Search for the thickness of a film with (100) faces that gives HfSi (Pnma) the wanted work function

Using GPAW 26.7.0 with PBEsol, a series of runs for HfSi (Pnma) was made to locate the thickness of a film with (100) faces that gives a work function of 2.829 eV to within 0.009 eV. At 3.4, 6.8, 10.2 and 13.7 Å, and at no other setting, runs could be performed.

The search begins at 3.4 Å, where the result is 3.239 eV. Here the opening run sat at a limit of the range and came out too high. The search therefore turns to the remaining side, where 10.2 Å gives 2.851 eV.

Moving in the same direction but further, to 13.7 Å, yields 2.829 eV. With this value inside the tolerance, the search is complete.